Using the unnamed code with r2SCAN+D3(BJ)-ATM, we search for the biaxial strain in the (0001) plane at which the minimum direct gap of ZrSiC2 (P3m1) comes to 1.219 eV within 0.005 eV. We used crystal structures relaxed earlier with r2SCAN. We can run calculations at -1.6, -0.8, 0, +0.8 and +1.6 %, and at no other settings.

Our first run is at −1.6 % and gives 1.163 eV.

Next came −0.8 %, which gave 1.196 eV. It was chosen because the first run, made at the outermost setting, had produced a value that was too low, leaving only the settings on one side.

A linear estimate from the last two results puts the target near −0.24 %. We therefore run at 0 %, the closest available setting, and obtain 1.221 eV.

That does it. The run at 0 % gives 1.221 eV, which meets the target after three runs.